The question is which of 8 crystals that contain oxygen has a density of 6.3 g/cm³, within 0.1 g/cm³. I calculated the density for one candidate at a time, with RPBE in the unnamed code. The mean atomic mass is already known for each candidate. Here it is:

| candidate | structure | mean atomic mass (u) |
|---|---|---|
| SiO2 | P3_121 | 20.0 |
| La2O3 | P-3m1 | 65.2 |
| CaO | rock salt | 28.0 |
| CoO | rock salt | 37.5 |
| SnO2 | Pa-3 | 50.2 |
| Cu2O | Pn-3m | 47.7 |
| BaZrO3 | cubic perovskite | 55.3 |
| FeO | rock salt | 35.9 |

I went by a trend seen in earlier results for crystals that contain oxygen. Those with a higher mean atomic mass mostly have a higher density.

1. The first candidate is CaO. Its density comes out as 3.2 g/cm³.
2. That is too low. So the next candidate has a higher mean atomic mass: BaZrO3, at 55.3 u. It gives 5.9 g/cm³.
3. This falls short. La2O3 has a higher mean atomic mass, 65.2 u, so I tried it next. It gives 6.3 g/cm³.

That settles it, after three runs in total.